**Candidates among crystals of space group P2_1/c for a specified band gap**

Which of 8 crystals of space group P2_1/c has a band gap of 3.066 eV, within 0.100 eV? I calculate the band gap one candidate at a time with PBE+D3(BJ) in VASP 6.6.1.

I start from the volumes per atom of the candidates, which earlier calculations provide:

```
candidate,volume per atom (Å³)
LiAuI4,31.9
Se3Cl2,25.8
AlH3O3,7.2
Sb2O3,17.1
Te3Cl2,30.0
AgSb2,28.9
K2GeBr6,30.5
CuCl2,19.2
```

For crystals of space group P2_1/c, earlier results show volume per atom and band gap mostly moving in opposite directions: a larger volume per atom usually means a smaller band gap. I pick candidates accordingly.

1. First, AgSb2: 0.260 eV.
2. That is too low, so I turn to a crystal with a smaller volume per atom: Sb2O3, at 17.1 Å³. It gives 2.508 eV.
3. Too low. I pick AlH3O3, with a smaller volume per atom of 7.2 Å³, and get 5.608 eV.

Search ended without a match. The results and the guiding rule point to a volume per atom between 7.2 Å³ and 17.1 Å³, but none of the remaining candidates falls in that interval. Closest result: Sb2O3, with 2.508 eV.